# Setting the transverse strain of Al2GaInP4 (Pm) by strain along [010] under uniaxial stress

At what strain along [010] under uniaxial stress does the transverse strain of Al2GaInP4 (Pm) reach -0.369 %, within 0.040 %? Calculations with r2SCAN in VASP 6.6.1 answer this. Runs are possible only at -1.5, -0.75, +0.75 and +1.5 %.

We start at -1.5 % and get 0.352 %. Current value: too high. Because a crystal that is stretched in one direction usually shrinks across it, we move to -0.75 %. Result: 0.177 %.

Assuming a straight line through the last two runs, the target falls at about +1.59 %. The nearest setting, +1.5 %, gives -0.357 %. This meets the target, -0.369 %, within the tolerance. The search took three runs.

The table lists all runs in the order they were made.

| strain (%) | transverse strain (%) |
|---|---|
| -1.5 | 0.352 |
| -0.75 | 0.177 |
| 1.5 | -0.357 |